The share of Hg replaced by Mg that brings CdHg3Te3S (Pmm2) to a chosen lattice parameter a

Which share of Hg replaced by Mg puts the lattice parameter a of CdHg3Te3S (Pmm2) at 4.474 Å, allowing 0.006 Å either way? Runs with PBE in VASP 6.6.1 provide the answer. Runs were possible at a fixed set of values, namely 0, 33.3, 66.7 and 100 %.

We start at 66.7 %. The result is 4.549 Å. So far the value is too high. To learn which way to move, we also run at 100 %. That gives 4.478 Å. It lies within the tolerance of the target. No further run is needed.